**GeO2 (rutile): strain along [100] under uniaxial stress required for a specified density**

The density of GeO2 (rutile) depends on the strain along [100] under uniaxial stress, and rigid-ion Morse runs in LAMMPS are used to find where it reaches 6.158 g/cm³, within 0.004 g/cm³. Runs are available only at the following settings: -1.6, -0.8, 0, +0.8 and +1.6 %.

The first run, at -0.8 %, gives 6.181 g/cm³.

The result is too high, and because stretching a crystal usually lowers its density, the search moves to 0 %. This run gives 6.159 g/cm³. That lies within the tolerance, which ends the search.